At which strain along [001] under uniaxial stress does the mean nearest-neighbour distance of CaMgSi (Pnma) come to 2.8727 Å, within 0.0009 Å? I tried to answer this with PBE calculations in ABINIT 10.8.3. Only the following settings could be computed: 0, +0.8, +1.6 and +2.4 %.

I started at 0 % and got 2.8604 Å. So far the value was too low. It is well established that stretching a crystal usually moves its atoms apart, so the next setting to try was +0.8 %, and it gave 2.8667 Å. Fitting a straight line to the last two runs points to about +1.56 %. The nearest setting, +1.6 %, gives 2.8726 Å. This is within the tolerance, so the search is over.